Here we look for a share of Pt replaced by Rh that brings the transverse speed of sound of Pt (fcc) to 3.8 km/s. The tolerance is 0.1 km/s. The runs use PBEsol in VASP. Only a fixed set of settings can be run: 0, 25, 50, 75 and 100 %.

Our first setting is 75 %. It gives 3.2 km/s. We are below the target, but one run gives no direction. The second run, at 25 %, gives 2.2 km/s. The value moved away from the target. We turn around and try 100 %. It gives 3.7 km/s. That is within the tolerance, so the search stops here.

The following table sums up the runs. Rows follow the order in which they were made.

```
share replaced (%)	transverse speed of sound (km/s)
75	3.2
25	2.2
100	3.7
```